**Adjustment of pressure toward a set volume per atom for V3Ag (Cu3Au type)**

The target was a volume per atom of 13.956 Å³ for V3Ag (Cu3Au type), within 0.040 Å³, reached by varying the pressure. The calculations used PET-MAD-S 1.6 in UPET. Runs were possible only at 0, 2.5, 5 and 7.5 GPa.

A first calculation at 2.5 GPa returned 14.239 Å³.

The value so far was too high. Since pressure lowers the volume per atom, the next run used 7.5 GPa, which gave 13.830 Å³.

A straight line through the two latest runs gave about 6.0 GPa for the target, so the next run was at 5 GPa, the closest available. It gave 14.031 Å³.

The target, 13.956 Å³, was bracketed by 5 GPa and 7.5 GPa but not reached within the tolerance by either. Of the two, 5 GPa was closer and gave 14.031 Å³. On a straight line between the results, the target fell at about 5.9 GPa.

The table below records every run from this study in the order it was carried out.

```
pressure (GPa)  volume per atom (Å³)
2.5                           14.239
7.5                           13.830
5                             14.031
```